To find the pressure at which NbP (I4_1md) attains a lattice parameter a of 3.2553 Å, within 0.0020 Å, we performed a series of LDA calculations with GPAW 26.7.0. Since runs are possible only at 0, 3, 6 and 12 GPa, the answer is restricted to these values.

The first calculation, at 3 GPa, gives 3.2881 Å. It is known that pressure usually shortens the lattice parameters. As the current result was too high, this pointed to 6 GPa as the next setting, and the run there gave 3.2770 Å. Drawing a straight line through the last two points suggests that the target is reached at roughly 11.9 GPa. At the nearest available setting, 12 GPa, the calculation yields 3.2561 Å. This value lies within the tolerance, so the search was complete after three runs.